**Band gap of YNiSb (half-Heusler) as a function of biaxial strain in the (001) plane**

At which biaxial strain in the (001) plane does the band gap of YNiSb (half-Heusler) come to 0.24 eV, within 0.01 eV? Calculations with LDA in Elk 10.4.9 give the answer. The crystal structures were relaxed beforehand with a different method, PBEsol. Calculations are available only at the following settings: -3.6, -2.4, -1.2 and 0 %.

A first calculation at 0 % yields 0.30 eV. The first run was made at an extreme setting, and the result was above the target. Only one side of the range is left to try. With -1.2 % the value is 0.27 eV. The last two runs, joined by a straight line, point to about -2.4 %. The nearest available setting is -2.4 %. It gives 0.24 eV. Since this is within the tolerance, the search is complete.